Selecting a crystal by its density from among crystals of space group P6_3/mmc

Which of 12 crystals of space group P6_3/mmc has a density of 6.310 g/cm³, within 0.300 g/cm³? The density is calculated for one candidate at a time, with PBE in VASP 6.6.1.

For all candidates, the mean atomic mass is known in advance:

| candidate | mean atomic mass (u) |
|---|---|
| Sr3Ru | 91.0 |
| SiN | 21.0 |
| CaScBe2 | 25.8 |
| NiPt4 | 167.8 |
| V2Be | 37.0 |
| Si3O | 25.1 |
| Ta2SiN2 | 83.6 |
| Mg3O | 22.2 |
| Li3Lu | 48.9 |
| AgAs | 91.4 |
| TiH3Br | 26.2 |
| MoS | 64.0 |

Earlier results for crystals of space group P6_3/mmc show that those with a higher mean atomic mass mostly have a higher density. This guides the choice of the next candidate.

The calculation for TiH3Br, the first candidate, yields 3.322 g/cm³. This is too low, so a crystal with a higher mean atomic mass is chosen next: Li3Lu, with a mean atomic mass of 48.9 u. It gives 3.645 g/cm³. Too low. We move to a higher mean atomic mass and take MoS, whose mean atomic mass is 64.0 u. The result is 6.011 g/cm³. With this value the target of 6.310 g/cm³ is met within the tolerance, and this crystal is taken as the one sought.